Among 11 crystals of space group Amm2, one with a Debye temperature of 407.95 K within 8.00 K is sought. The calculations use SevenNet-0 in SevenNet, one candidate at a time.

Listed here is volume per atom for the candidates, as found in earlier calculations.

```
candidate,volume per atom (Å³)
Ga4As3P,22.942
Al4As3P,22.785
Mg3CdCu4O8,11.673
TiTaNbCo9,11.935
BaSrPb2HF7,18.114
MgZnGe4O10,11.084
In4As3P,28.680
Ba2ScTaO6,14.516
Hf5TaN6,11.532
Ba2NbFeO6,14.054
Li2TaNbO6,14.671
```

Guiding the choice is a rule from earlier results for crystals of space group Amm2: as volume per atom rises, Debye temperature mostly falls.

Starting with Hf5TaN6, the calculation gives 417.86 K.

Since the result is above the target, TiTaNbCo9 is chosen next for its larger volume per atom of 11.935 Å³. Its result is 358.16 K.

Too low. Next is Mg3CdCu4O8, whose volume per atom of 11.673 Å³ is smaller, with a result of 403.63 K.

Being within the tolerance, this crystal concludes the search.